Using SIESTA 5.4.2 with PBEsol+D3, candidates from 9 point defects in crystals that contain selenium are calculated one by one until one has a maximum gap near the Fermi level of 1.30 eV within 0.04 eV. Known values of the change in volume per atom, from earlier calculations, for each candidate:

```
candidate    crystal structure                      defect  change in volume (%)
Mg3Se2S                  P-3m1                    8.33% Al                  −0.2
ZnCd3Se2S2                 R3m                    12.5% Cl                   1.8
Zn3Cd5Se4S4                 Cm                      10% Ga                   0.0
Zn2Hg2SeS3                P3m1  Sb-doped, cell of 32 atoms                   0.0
MgCdSeS                    R3m                    14.3% Br                   2.3
GaIn3Se2S2                  Pm                    12.5% Br                   0.5
MgCdSe2                 P6_3mc                    6.25% Br                   2.2
Bi2SeO2                 I4/mmm                      10% Ga                  −1.3
Cd2TeSe                    R3m  Zn-doped, cell of 28 atoms                  −1.3
```

The choice is guided by earlier results for point defects in crystals that contain selenium: where the change in volume per atom is larger, the maximum gap near the Fermi level is mostly larger too. First up: Sb-doped Zn2Hg2SeS3, with a maximum gap near the Fermi level of 0.24 eV. Too low. Turning to a larger change in volume per atom, the next candidate is MgCdSeS with 14.3% Br (2.3 %), which gives 1.68 eV. Drawing a straight line through the last two points suggests a change in volume per atom of roughly 1.7 %, so ZnCd3Se2S2 with 12.5% Cl (1.8 %) is next. It gives 0.76 eV. Linear estimate: a change in volume per atom near 2.1 %. The closest remaining candidate is MgCdSe2 with 6.25% Br at 2.2 %, which yields 1.32 eV. With a result matching 1.30 eV, this crystal is the one looked for. It took four runs.